Target maximum zone-centre phonon frequency without LO shift in crystals of space group Cmmm

We look for a maximum zone-centre phonon frequency without LO shift of 361.70 cm⁻¹, within 20.00 cm⁻¹, among 10 crystals of space group Cmmm. Each candidate gets its own PET-OMat-S calculation in UPET.

The mean atomic mass is known for every candidate. It is given below:

| candidate | mean atomic mass (u) |
|---|---|
| Al6CuPt3Ir2 | 99.59 |
| Ir3RuO8 | 67.14 |
| BaNi3O4 | 47.18 |
| Cs2Pb2BrCl5 | 93.74 |
| ZrNiH2 | 37.98 |
| HfGe3Sn2S9 | 61.49 |
| NbWMo2 | 117.16 |
| Fe4Co3Pd | 63.32 |
| ZrCr3N4 | 37.91 |
| Al6Ni2CuPt3 | 77.34 |

Earlier work on crystals of space group Cmmm links mean atomic mass to maximum zone-centre phonon frequency without LO shift. A higher mean atomic mass mostly comes with a lower maximum zone-centre phonon frequency without LO shift. The choice of candidates follows this.

The first candidate is Ir3RuO8. Its maximum zone-centre phonon frequency without LO shift comes out at 728.62 cm⁻¹. Above target. We move to a higher mean atomic mass and calculate Al6CuPt3Ir2, at 99.59 u. This gives 366.64 cm⁻¹. This is within the tolerance. The search is complete.